**Biaxial strain in the (001) plane needed for a target mean nearest-neighbour distance of Ge2Sb2S5 (Cm)**

This search varies the biaxial strain in the (001) plane for Ge2Sb2S5 (Cm). The target mean nearest-neighbour distance is 2.469 Å, within 0.001 Å. Each run is a calculation with MACE-MPA-0 in MACE. Runs are possible only at -2, -1, 0, +1 and +2 %.

The first run, at 0 %, gives 2.487 Å. Above the target. One point gives no direction. Second run at −2 %: 2.497 Å. The last step went the wrong way. The next run is at +1 %, on the other side. It gives 2.481 Å. The value moved toward the target but did not reach it. So the run at +2 % goes further. It gives 2.469 Å. This is within the tolerance. The search ends.